Take 12 crystals that contain gallium. We look for a band gap of 0.922 eV, with a tolerance of 0.080 eV. We calculate one crystal after another with PBE in VASP 6.6.1. We start from what earlier calculations give us. That is the volume per atom of every candidate, listed below.

```
candidate     structure  volume per atom (Å³)
Zn2GaIn3O8         R-3m                  12.7
SmGa3Cu           I-4m2                  19.2
Ca2GaAuO4        P4/mmm                  13.7
Zn2Al2GaInO8         Cm                  11.1
Al3Ga3SbP5         P3m1                  22.3
Zn2Al2GaInO8         Pm                  11.1
GaSbP2            P-4m2                  25.5
GaIn4P5           I-4m2                  25.3
Y4GaN5              R3m                  17.1
Al2GaN3            Cmcm                  10.5
BaNaGa2InP4       P-42m                  27.5
Al2GaInN4           I-4                  12.1
```

Earlier results for crystals that contain gallium show a trend. Those with a larger volume per atom mostly have a smaller band gap. We use this to guide the choice. The search begins with Zn2Al2GaInO8 (Pm). Its band gap is 1.820 eV. The value is above the target. Next comes a crystal with a larger volume per atom: Y4GaN5, at 17.1 Å³. Its result is 0.888 eV. That result falls inside the tolerance. The search ends here with this crystal, after two runs.